## Elastic constant C44 as a criterion for choosing among crystals of space group Im-3

For 9 crystals of space group Im-3, the elastic constant C44 is not yet known. The crystal that reaches 11.7 GPa, within 1.0 GPa, is located by calculating the candidates successively with PET-OMat-S in UPET. Previous calculations have established the formation energy of all candidates. The values are collected in the table that follows.

```
candidate  formation energy (eV/atom)
Ga12Mo                          -0.03
TaAl12                          -0.07
Ga12W                            0.03
NbAl12                          -0.09
NaCo4Sb12                       -0.19
NaNi4Sb12                       -0.16
LuFe4P12                        -0.59
NbGa12                          -0.05
CaRu4Sb12                       -0.26
```

Earlier results for crystals of space group Im-3 show that those with a higher formation energy mostly have a lower elastic constant C44. This guides the choice of candidates. The first calculation concerns NaCo4Sb12, and the result is 39.0 GPa. As the result exceeds the target, the next candidate should have a higher formation energy. Ga12Mo, with -0.03 eV/atom, gives 6.3 GPa. According to a linear estimate, a formation energy of approximately -0.06 eV/atom should meet the target. The nearest of the remaining crystals is NbGa12, whose formation energy is -0.05 eV/atom, and the calculation gives 17.9 GPa. The search ends without a match. From the results so far and the rule that guided the search, the wanted crystal should have a formation energy between -0.05 eV/atom and -0.03 eV/atom. None of the untried candidates falls in that range. The closest result was that of Ga12Mo, at 6.3 GPa.